## Matching the Debye temperature of Si3Ge (P-4m2) to a goal through the biaxial strain in the (110) plane

At what biaxial strain in the (110) plane does the Debye temperature of Si3Ge (P-4m2) come to 521.8 K, within 1.0 K? Calculations with PBEsol in Quantum ESPRESSO answer this. The available settings are limited to 0, +1.2, +2.4 and +3.6 %.

Starting at +3.6 %, the result is 502.4 K. The value from the first run, made at one end of the range of settings, is too low. The remaining candidates all lie on one side of it. Taking +1.2 % next, we get 519.6 K. Still short of the target, though closer. Going further, to 0 %, we obtain 522.1 K. The result is close enough to the target, so we are done after three runs.